Target: a mean nearest-neighbour distance of 2.195 Å ± 0.001 Å for NbN (rock salt). The setting varied is pressure, and each run is a PBE calculation in GPAW. The available settings are limited to 0, 1.5, 3 and 4.5 GPa.

Starting at 0 GPa, the value obtained is 2.205 Å. The current value is too high, and pressure usually brings the atoms closer together. The search therefore continued with 1.5 GPa, which produced 2.202 Å. On a straight-line estimate the target falls at about 5.0 GPa, so the next run is at the nearest setting, 4.5 GPa. It gives 2.195 Å. This meets the target within the tolerance, and the search finished after three runs.